**Target mean nearest-neighbour distance of Al3B5N8 (C2) and the corresponding biaxial strain in the (100) plane**

Calculations with rev-vdW-DF2 in VASP were used to find the biaxial strain in the (100) plane at which Al3B5N8 (C2) attains a mean nearest-neighbour distance of 1.5504 Å, within 0.0020 Å. Only the values -1.5, 0, +1.5 and +3 % can be sampled in the calculations.

The calculation at 0 %, the first of the series, gave 1.5378 Å. The result up to this point was too low. This, together with the fact that stretching a crystal usually moves its atoms apart, led to +1.5 % being calculated next, and 1.5517 Å was obtained. The target of 1.5504 Å was thus met within the tolerance, and no further runs were made.